### Finding the strain along [001] under uniaxial stress that gives Sr4Fe4O11 (Cmmm) a desired density

The question here is at which strain along [001] under uniaxial stress the density of Sr4Fe4O11 (Cmmm) reaches 5.764 g/cm³, within 0.005 g/cm³. Calculations with PBEsol in Quantum ESPRESSO 7.5 are used to answer it. Calculations are available only at the following settings: -3, -2, -1 and 0 %.

The search opens with a run at 0 %, which gives 5.668 g/cm³. The value so far is too low. Since stretching a crystal usually lowers its density, the next setting to try is -2 %, which gives 5.730 g/cm³. A linear estimate from the last two points puts the target near -3.1 %, so we run at -3 %, the closest setting, and obtain 5.761 g/cm³. With that, the target is met within the tolerance, and the search ends.